## Screening crystals that contain cadmium for a given bulk modulus

We have 11 crystals that contain cadmium and want one with a bulk modulus of 50.4 GPa, give or take 5.0 GPa. The bulk modulus is calculated with SevenNet-0, using SevenNet 0.13.0, for one crystal at a time.

Earlier calculations provide the mean nearest-neighbour distance for all candidates, listed here.

```
candidate      structure  mean nearest-neighbour distance (Å)
Mg3ZnCd2Se3S3       P31m                               2.4854
ZnCd3Te2Se2         P3m1                               2.6787
HfCdSi2O7             C2                               1.7312
MgAlGa3CdO8          R3m                               1.9899
CdPd              P4/mmm                               2.8517
ZnCd2O3            P-6m2                               2.2047
Cd2SnTe2Se          Imm2                               2.9541
LiMg2Cd3O8           R3m                               2.0863
MgAl4CdO8          F-43m                               1.9579
MgCdCu2O4           P3m1                               2.0239
Na3LuCdSe4         P-43m                               2.7659
```

We can use what is known about crystals that contain cadmium. In earlier results, those with a larger mean nearest-neighbour distance mostly had a lower bulk modulus, and we choose the next candidate accordingly.

The first candidate is MgCdCu2O4, and its bulk modulus comes out as 115.9 GPa. Since we are above the target, we move to a larger mean nearest-neighbour distance. The candidate is Mg3ZnCd2Se3S3 (2.4854 Å), and it gives 49.1 GPa. That is within the tolerance, so this crystal is the one we wanted.